Using r2SCAN in GPAW, runs at several settings of share of O replaced by N are made until the gap between filled and empty levels of SiO2 (C2) lies within 0.020 eV of 1.646 eV. At settings other than 0, 4.17, 6.25 and 12.5 %, no runs are possible.

To begin, 0 % is tried, giving 6.524 eV.

Result of the first run: too high, at an extreme setting. That leaves the settings on one side only. Next: 6.25 %, which gives 1.580 eV.

Since the target falls between the values at 0 % and 6.25 %, 4.17 % is tried, giving 1.642 eV.

This meets the target: 4.17 % gives 1.642 eV, after three runs.